# Target density for GaAlN2 (P3m1): search over the share of Ga replaced by B

At which share of Ga replaced by B does the density of GaAlN2 (P3m1) reach 3.34 g/cm³, within 0.07 g/cm³? We answer this with r2SCAN calculations in VASP. Runs are possible only at 0, 33.3, 66.7 and 100 %.

We start at 66.7 %. The result is 3.97 g/cm³.

This lies above the target. A second setting, 100 %, is tried to find the direction. The result is 3.32 g/cm³.

This value is within the tolerance of the target. The search took two runs in total.

For exactly 3.34 g/cm³, interpolation between runs gives a setting of about 99.0 %.